### Selecting a crystal by its density from among crystals that contain tungsten

Which of 14 crystals that contain tungsten has a density of 6.91 g/cm³, within 0.20 g/cm³? The density is calculated for one candidate at a time, with r2SCAN+D3(BJ) in VASP 6.6.1.

The candidates and their known mean atomic mass are as follows.

| candidate | mean atomic mass (u) |
|---|---|
| W2SeS3 (P3m1) | 90.5 |
| W2Mo2TeSe4S3 (Pm) | 91.6 |
| WTeS (R3m) | 114.5 |
| WP2 (I4/mmm) | 81.9 |
| NbW3Se8 (Pm) | 106.3 |
| W2N3 (P6_3/mmc) | 81.9 |
| W2SeS3 (P2/m) | 90.5 |
| WMoS4 (Cm) | 68.0 |
| TiW3Te4S4 (Pm) | 103.2 |
| WMoS4 (Pmmn) | 68.0 |
| WS3 (P4/ncc) | 70.0 |
| ReW3Te6Se2 (Pm) | 138.4 |
| WMoTeS3 (Pm) | 83.9 |
| TaWTe2S2 (P-6m2) | 114.0 |

The choice is guided by earlier results for crystals that contain tungsten, which show that those with a higher mean atomic mass mostly have a higher density. Starting with WTeS, the density is found to be 8.89 g/cm³. This is too high, so a crystal with a lower mean atomic mass is chosen next: W2Mo2TeSe4S3, with a mean atomic mass of 91.6 u. It gives 7.56 g/cm³. The result exceeds the target. The next candidate therefore has a lower mean atomic mass: WMoTeS3 (83.9 u), which gives 6.97 g/cm³. With this value the target of 6.91 g/cm³ is met within the tolerance, and this crystal is taken as the one sought.